This section determines the share of Se replaced by Te for which ZrSeS (single layer) attains a lattice parameter b of 6.476 Å, to within 0.008 Å, using PET-OMat-S calculations in UPET 0.3.1. Only the settings 0, 37.5, 62.5 and 75 % are available for the runs.

As a starting point, a run at 62.5 % yields 6.591 Å. Because the result is too high and a single run cannot reveal the direction to take, a further calculation follows at 75 %. It gives 6.622 Å. A linear estimate from the last two points puts the target at roughly 16 %. The next run is therefore made at 0 %, the nearest available setting, and gives 6.471 Å. With 6.471 Å at 0 %, the target of 6.476 Å is met, after three runs in total.